Search over strain along [001] under uniaxial stress for a target uniaxial stress in Ga2Se3 (Cc)

For Ga2Se3 (Cc), we vary the strain along [001] under uniaxial stress until the uniaxial stress matches 1.13 GPa within 0.10 GPa. All runs use PBEsol in GPAW. The available settings are limited to -2, -1, +1 and +2 %.

Our starting point is -1 %, with a result of -0.70 GPa. The current value is too low. Since more stretching needs more tensile stress, the next run uses +1 % and gives 0.69 GPa. A linear estimate from the last two runs places the target near +1.6 %. We run the closest available setting, +2 %, and obtain 1.37 GPa. The target of 1.13 GPa falls between the results of the adjacent settings +1 % and +2 %. Both miss the tolerance, so the search finds no suitable setting. The best of the two is +2 %, which gives 1.37 GPa, and a straight line between the results meets the target at about +1.6 %.